# Worked example: choosing among sheets that contain molybdenum by ionisation energy

Which of 8 sheets that contain molybdenum has an ionisation energy of 8.4 eV, to within 0.2 eV? We calculate the ionisation energy for one candidate at a time, using r2SCAN in VASP. The table below lists, for each candidate, the mean nearest-neighbour distance obtained in earlier calculations.

```
candidate	mean nearest-neighbour distance (Å)
W3MoSe8	2.53
W2MoTe2Se2S2	2.50
CdMoTeO6	1.86
WMoTe2S2	2.52
WMoTe4	2.72
WMoTe3S	2.56
CdMoSO6	1.74
CdMoSeO6	1.81
```

Earlier results for sheets that contain molybdenum show that mean nearest-neighbour distance and ionisation energy mostly move in opposite directions, so that a larger mean nearest-neighbour distance tends to go with a smaller value of ionisation energy. We use this to guide the choice among the candidates.

First we calculate CdMoSeO6 and obtain an ionisation energy of 8.9 eV. The value lies above the target, so the next candidate should have a larger mean nearest-neighbour distance. We take CdMoTeO6, with 1.86 Å, and obtain 8.3 eV. This crystal is therefore the one we were looking for.